Which of 9 crystals that contain iodine has a band gap of 1.647 eV, within 0.050 eV? To answer this, candidates are calculated one after another with r2SCAN in GPAW 26.7.0. The mean nearest-neighbour distance of each candidate is known from earlier calculations and is listed in the table below.

| candidate | structure | mean nearest-neighbour distance (Å) |
|---|---|---|
| MgCoPI | Pmm2 | 2.437 |
| CsGeIBr2 | Amm2 | 2.907 |
| CsPbIBr2 | Amm2 | 3.249 |
| Cs2TeI6 | Fm-3m | 3.235 |
| Ag3SI | R3 | 2.644 |
| Na2PtI6 | Fm-3m | 2.968 |
| NaGeI3 | R3m | 2.832 |
| CsGeI2Br | Pmmm | 3.119 |
| Cs2ZrI6 | Fm-3m | 3.166 |

The choice was guided by earlier results for crystals that contain iodine, among which those with a larger mean nearest-neighbour distance mostly also have a larger band gap. We start with Cs2ZrI6, which gives a band gap of 2.100 eV. This is too high, so a crystal with a smaller mean nearest-neighbour distance is next: Na2PtI6, whose mean nearest-neighbour distance is 2.968 Å. It gives 0.406 eV. A linear estimate from the last two results points to a mean nearest-neighbour distance of about 3.113 Å. The closest remaining candidate is CsGeI2Br, with 3.119 Å, which gives 1.757 eV. The target was 1.647 eV. Judging by the results and the guiding rule, this requires a mean nearest-neighbour distance from 2.968 Å to 3.119 Å. No candidate left to try has a value in this window, so the search stops. The nearest value found was 1.757 eV, for CsGeI2Br.